Which of the 10 crystals of space group P-3m1 has a band gap of 4.215 eV, to within 0.080 eV? Calculations with PBE in VASP answer this, taking one candidate at a time.

The formation energy of each candidate is known from earlier calculations and is listed below.

| candidate | formation energy (eV/atom) |
|---|---|
| Ni2SeS | -0.2383 |
| KAu3O2 | -0.3907 |
| Sc2GaInO6 | -2.4655 |
| CuAuSn2 | -0.1203 |
| Zn2Cd4Se3S3 | -0.4411 |
| RuRe | -0.0328 |
| Ba2NaLiPd2H6 | -0.4255 |
| Mn3Co2Ni | -0.0364 |
| Na3Ta2NbO9 | -2.6088 |
| LuYO3 | -3.5771 |

Earlier results for crystals of space group P-3m1 show that those with a higher formation energy mostly have a smaller band gap. This guides the choice of the next candidate.

Starting with Na3Ta2NbO9, the calculated band gap is 2.018 eV.

Too low. Next: LuYO3, with a lower formation energy (-3.5771 eV/atom). Result: 4.220 eV.

With this result the crystal matches the target of 4.215 eV within the tolerance, and the search stops.